Calculations at the SevenNet-0 level in SevenNet 0.13.0 are used here to find, one by one, which of 8 crystals of space group P4/mmm has a mean nearest-neighbour distance of 1.992 Å, within 0.030 Å. Below, each candidate is listed with its known mean atomic mass.

\begin{tabular}{lr}
\hline
candidate & mean atomic mass (u) \\
\hline
TiAlRu2 & 69 \\
SmY2ClO4 & 53 \\
HfSnO4 & 60 \\
GaHF2 & 27 \\
TaNbW2 & 160 \\
ScAl2GaSb4 & 82 \\
ScTaSn2O6 & 56 \\
BaCaCd2O4 & 58 \\
\hline
\end{tabular}

In earlier results for crystals of space group P4/mmm, mean atomic mass and mean nearest-neighbour distance mostly rise together: a higher mean atomic mass goes with a larger mean nearest-neighbour distance. This guides the choice. The search begins with ScAl2GaSb4, which gives 2.870 Å. Since the result is too high, GaHF2 is chosen next for its lower mean atomic mass of 27 u, and it gives 1.810 Å. The value lies below the target. A candidate with a higher mean atomic mass is needed. SmY2ClO4, at 53 u, gives 2.380 Å. After three runs, the search has not found the wanted crystal. The results so far, together with the rule that guided the search, place its mean atomic mass between 27 u and 53 u, yet none of the untried candidates falls in that range. The closest result came from GaHF2, with 1.810 Å.